At which pressure does the volume per atom of CoPtW2 (Pmm2) reach 13.89 Å³, within 0.02 Å³? Calculations with PBEsol in GPAW answer this. The data set covers 0, 2, 4 and 8 GPa and no other settings.

The search begins at 2 GPa, with a result of 13.93 Å³. Because pressure lowers the volume per atom, a value that is too high calls for a move to 4 GPa. The run with 4 GPa gives 13.84 Å³. No setting meets the target. 2 GPa and 4 GPa are neighbours, and the target of 13.89 Å³ lies between their results. Neither result is within the tolerance. The closest is 2 GPa, with 13.93 Å³. A straight line between the two results reaches 13.89 Å³ at about 2.9 GPa.